We look for the strain along [001] under uniaxial stress that brings the volume per atom of Ta3NbC4 (Cmmm) to 11.437 Å³. A deviation of 0.020 Å³ is allowed. The method is PET-OMat-S, in UPET. Runs are possible only at -3, -1.5, 0, +1.5 and +3 %.

At 0 %, the first run gives 11.278 Å³. The result is too low. Recall that stretching a crystal usually gives it more volume. We therefore try +1.5 % and get 11.354 Å³. Draw a straight line through the last two results. It meets the target near +3.1 %. So the next run is at +3 %, which gives 11.431 Å³. This is within the tolerance. The search ends.